The aim was to find the biaxial strain in the (001) plane at which the volume per atom of TiTaRu2 (P4/mmm) reached 14.743 Å³, within 0.010 Å³. This was done with PBEsol calculations in VASP 6.6.1. The calculations were restricted to the settings -1, -0.5, 0, +0.5 and +1 %, and no other values were accessible.

The search began at 0 %, which gave 14.771 Å³. The result up to this point had been too high. As stretching a crystal usually gives it more volume, −0.5 % lay on the side that should correct this, and it gave 14.711 Å³. For −0.5 % and 0 %, two neighbouring settings, the results enclosed the target of 14.743 Å³ without either coming within the tolerance. I therefore recorded 0 % as the closest, with 14.771 Å³. Along a straight line between the two results, the target was reached at about −0.23 %.